Among 11 crystals that contain gallium, a crystal with a volume per atom of 11.05 Å³, within 0.70 Å³, is sought. Candidates are calculated one after the other with MACE-MPA-0 in MACE.

Known values of the mean atomic mass are available for every candidate, as listed here.

| candidate | mean atomic mass (u) |
|---|---|
| Ga3InAsN3 (Amm2) | 55.1 |
| Al3GaO6 (R3) | 24.7 |
| AlGa2In2Sb3As2 (Cm) | 91.1 |
| AlGa4InN6 (P3m1) | 42.1 |
| GaPd5P (P4/mmm) | 90.4 |
| GaCd2AgO4 (I-4) | 58.3 |
| LiMg2Ga (Heusler) | 31.3 |
| Al2Ga2SiGeO10 (P1) | 28.4 |
| AlGa2As3 (P6_3mc) | 65.2 |
| AlGaIn2Sb4 (Amm2) | 101.7 |
| Al2Ga2AsP3 (Pm) | 45.2 |

For crystals that contain gallium, it is known from earlier results that a higher mean atomic mass mostly goes with a larger volume per atom. Candidates are chosen with this in mind.

1. A first calculation was made for AlGa2In2Sb3As2, giving 29.65 Å³.
2. Since the result was too high, Al3GaO6 was chosen next for its lower mean atomic mass of 24.7 u. A value of 9.03 Å³ was obtained.
3. From a straight line through the last two points, the target is expected at a mean atomic mass of about 31.2 u. The run was made for LiMg2Ga, whose mean atomic mass of 31.3 u is closest, giving 18.50 Å³.
4. A straight line through the last two results puts the target at a mean atomic mass of about 26.1 u. Of the remaining candidates, Al2Ga2SiGeO10 comes nearest (28.4 u), and it gave 12.04 Å³.

At this stage the search is considered complete, with no crystal found. The results so far, read together with the search rule, point to a mean atomic mass between 24.7 u and 28.4 u. No untried candidate is located in that range. Of all the results, the one for Al2Ga2SiGeO10 came closest, at 12.04 Å³. The total effort amounted to four runs.